### The longitudinal speed of sound of crystals that contain indium: looking for a match

Which of 15 crystals that contain indium has a longitudinal speed of sound of 6.9 km/s, within 0.1 km/s? We calculate the longitudinal speed of sound with SevenNet-0+D3(BJ) in SevenNet, one candidate at a time.

Earlier calculations give us a starting point: the mean nearest-neighbour distance of each candidate, shown in the table below.

| candidate | mean nearest-neighbour distance (Å) |
|---|---|
| YScInN3 (Cmcm) | 2.28 |
| ScGaIn2O6 (R-3) | 2.04 |
| ScIn3O6 (P-3m1) | 2.13 |
| ZnIn2Se4 (Ama2) | 2.54 |
| In2Cd3GeO8 (Cm) | 2.05 |
| AlIn4P5 (R3m) | 2.49 |
| AlIn6As6P (Cm) | 2.56 |
| In4Cu3AgS8 (C2) | 2.33 |
| Sr2TaInO6 (P4/mmm) | 2.16 |
| AlGa3In2N6 (P3m1) | 1.96 |
| AlInO3 (R3c) | 1.94 |
| InCdAsTe (R3m) | 2.68 |
| ScGa2InO6 (Cm) | 1.94 |
| AlInCdO4 (R3m) | 2.01 |
| LiInO2 (P4_12_12) | 1.97 |

Earlier results show that, for crystals that contain indium, the longitudinal speed of sound is mostly lower where the mean nearest-neighbour distance is larger. This is the rule we use to pick candidates.

We begin with AlIn6As6P, which gives 3.9 km/s. That is too low, so next we take a crystal with a smaller mean nearest-neighbour distance: AlGa3In2N6, whose mean nearest-neighbour distance is 1.96 Å. It gives 6.7 km/s. The value lies below the target, so we turn to AlInO3, whose mean nearest-neighbour distance of 1.94 Å is smaller. It comes out at 6.8 km/s. This crystal matches the target of 6.9 km/s, so the search ends after three runs.